At which biaxial strain in the (0001) plane does W3MoSeS7 (P3m1) have a density of 7.73 g/cm³, within 0.02 g/cm³? To find out, we run GFN1-xTB calculations in tblite at several settings. Calculations are available only at -1, 0, +1 and +2 %, so the answer has to be chosen from among these settings.

Starting at 0 %, the result is 7.61 g/cm³. The result up to now is too low. It is known that stretching a crystal usually lowers its density, so the setting should be changed in that sense, and we therefore try -1 %, obtaining 7.74 g/cm³. Since this lies within the tolerance of the target value, we stop here, having made two runs in total.